# The net spin moment per atom of films that contain manganese: a search for a given value

The question was which of 8 films that contain manganese had a net spin moment per atom of 2.2 μB, within 0.1 μB. The net spin moment per atom was calculated for one candidate at a time with r2SCAN in VASP. Before these calculations, the structures had been relaxed using PBEsol.

Before the search, the density of states near the Fermi level of every candidate was available from earlier work, and these values were tabulated as follows.

| candidate | crystal structure | film | DOS within 0.2 eV of the Fermi level (states/eV per atom) |
|---|---|---|---|
| CaMn2P2(11-20) | P-3m1 | 5.6 Å | 0.55 |
| MnFeSi4(110) | – | 8 Å, Mn at the surface | 0.50 |
| MnFeNiPd(110) | P4mm | 3.8 Å | 0.74 |
| Mn3Fe4(0001) | R-3m | 11.2 Å | 0.87 |
| HfMnAl2Ge2(100) | – | 8 Å, Hf at the surface | 0.34 |
| MnAu2(001) | I4/mmm | 17.4 Å | 0.34 |
| Mn2Sb(100) | P4/nmm | 3.9 Å | 0.54 |
| MnPdGe(10-10) | P-62m | 10.2 Å | 0.35 |

The choice was guided by earlier results for films that contain manganese, in which a higher density of states near the Fermi level mostly went with a larger net spin moment per atom.

1. Starting with MnPdGe(10-10), the net spin moment per atom was found to be 1.3 μB.
2. As the result lay below the target, CaMn2P2(11-20) was taken next for its higher density of states near the Fermi level of 0.55 states/eV per atom, and it gave 1.2 μB.
3. The result for CaMn2P2(11-20) moved away from the target, against the rule of thumb, which showed that the density of states near the Fermi level was not all that mattered. The search was continued. As the result lay below the target, MnFeNiPd(110) was taken next for its higher density of states near the Fermi level of 0.74 states/eV per atom, and it gave 2.1 μB.

This crystal met the target within the tolerance, which concluded the search after three runs.